Which of the crystals that contain germanium has the target maximum zone-centre phonon frequency without LO shift?

Which of 13 crystals that contain germanium has a maximum zone-centre phonon frequency without LO shift of 504 cm⁻¹, within 4 cm⁻¹? We calculate the maximum zone-centre phonon frequency without LO shift one candidate at a time with Tersoff in LAMMPS.

For each candidate, the mean nearest-neighbour distance from earlier calculations is as follows.

```
candidate        mean nearest-neighbour distance (Å)
SiGe (P6_3/mmc)                               2.3758
Si7Ge3 (Cm)                                   2.3670
SiGe (wurtzite)                               2.3996
SiGe5 (P3m1)                                  2.4229
Si5Ge3 (Cmm2)                                 2.3745
Si7Ge (Pm)                                    2.3561
Si7Ge (P-4m2)                                 2.3592
SiGe3 (P3m1)                                  2.4122
SiGe11 (Cm)                                   2.4324
SiGe7 (Amm2)                                  2.4253
Si7Ge (Cm)                                    2.3562
Si13Ge (Cm)                                   2.3543
SiGe7 (P-4m2)                                 2.4320
```

For crystals that contain germanium, earlier calculations suggest that the mean nearest-neighbour distance and the maximum zone-centre phonon frequency without LO shift tend to move in opposite directions: a larger mean nearest-neighbour distance mostly means a lower maximum zone-centre phonon frequency without LO shift. That guides which candidate to try.

To start, we calculate SiGe5 and get 425 cm⁻¹.

That is too low, so a crystal with a smaller mean nearest-neighbour distance is next: SiGe (P6_3/mmc), whose mean nearest-neighbour distance is 2.3758 Å. It gives 502 cm⁻¹.

This crystal meets the requirement, which finishes the search after two runs.